# A search of crystals that contain mercury for a given elastic constant C12

We seek, among 8 crystals that contain mercury, a crystal whose elastic constant C12 is 47 GPa to within 1 GPa. Each candidate is calculated in turn using Stillinger-Weber in LAMMPS. The table lists the mean nearest-neighbour distance of every candidate, taken from earlier calculations.

| candidate | structure | mean nearest-neighbour distance (Å) |
|---|---|---|
| Hg2SeS | P3m1 | 2.561 |
| Hg5TeSe4 | I-4m2 | 2.654 |
| Zn4HgS5 | I-4m2 | 2.366 |
| ZnCdHgS3 | P3m1 | 2.427 |
| Zn5Hg3S8 | P3m1 | 2.371 |
| Hg4TeSe2S | P3m1 | 2.619 |
| ZnCdHgSe3 | P3m1 | 2.534 |
| ZnCdHgTe3 | P3m1 | 2.715 |

The choice is guided by a trend seen in earlier results for crystals that contain mercury: a larger mean nearest-neighbour distance mostly comes with a lower elastic constant C12.

Start with ZnCdHgTe3. The result is 36 GPa.

This is too low, so a crystal with a smaller mean nearest-neighbour distance is tried next: Hg2SeS, whose mean nearest-neighbour distance is 2.561 Å. It gives 47 GPa.

This is the required crystal. The search took two runs.